Finding the strain along [001] under uniaxial stress that gives VCo2NiSi2 (P2_1/m) the transverse strain I want

To find the strain along [001] under uniaxial stress at which VCo2NiSi2 (P2_1/m) has a transverse strain of -0.389 % (within 0.040 %), I ran a series of PET-OMat-S calculations with UPET 0.3.1. The calculations can only be done at -1, -0.5, +0.5 and +1 %, not at values in between.

A first calculation at -0.5 % comes out at 0.207 %. The value so far is too high, and since a crystal that is stretched in one direction usually shrinks across it, the next setting to try is +0.5 %, which gives -0.192 %.

A straight line through the last two runs reaches the target at about +0.99 %. The nearest available setting is +1 %, which gives -0.385 %. This is close enough to -0.389 %: +1 % gives -0.385 %, found in three runs.